We look for the biaxial strain in the (110) plane that brings the volume per atom of ZrGeO4 (I-4m2) to 11.938 Å³, with a tolerance of 0.020 Å³. The calculations use LDA as implemented in CP2K. Runs can be carried out at -1.5, 0, +1.5 and +3 % but not in between or beyond these settings.

A first calculation at 0 % yields 12.100 Å³. So far the value is too high. Since stretching a crystal usually gives it more volume, the next run moves to the side that this points to, with -1.5 %, and gives 11.947 Å³. Since this lies within the tolerance, no further runs are needed.